We searched among 10 crystals of three elements for one with a density of 6.0 g/cm³, within 0.1 g/cm³, calculating the density of one candidate at a time with r2SCAN+D3(BJ) in the unnamed plane-wave code. The known mean atomic mass of each candidate is given below.

| candidate | mean atomic mass (u) |
|---|---|
| GaCuTe2 (I-42d) | 97.1 |
| Sc2AlN3 (Immm) | 26.5 |
| BiTeF (P6_3mc) | 118.5 |
| Bi2SeO5 (Aem2) | 72.1 |
| In6AsN5 (P31m) | 69.5 |
| LaScO3 (Pnma) | 46.4 |
| YAl3O6 (R3) | 26.6 |
| HfTi3Si4 (Pmmm) | 54.3 |
| WMo3Se8 (P-6m2) | 92.0 |
| Ti3NbSi4 (Pmmm) | 43.6 |

Earlier data on crystals of three elements showed a higher mean atomic mass mostly paired with a higher density. The next candidate was chosen with this in mind.

The first candidate was Bi2SeO5, whose density came out as 7.6 g/cm³.

Since the last result was too high, a candidate with a lower mean atomic mass was taken. For YAl3O6 (26.6 u), 4.6 g/cm³ was obtained.

According to a straight line through the two latest points, the target corresponded to a mean atomic mass near 47.8 u. We chose LaScO3, whose mean atomic mass of 46.4 u came closest, and obtained 5.8 g/cm³.

Treating the last two results as lying on a straight line suggested a mean atomic mass of about 49.7 u, so HfTi3Si4, with 54.3 u, was calculated next, yielding 6.1 g/cm³.

The result was within the tolerance of the target, which identified this crystal as the one sought.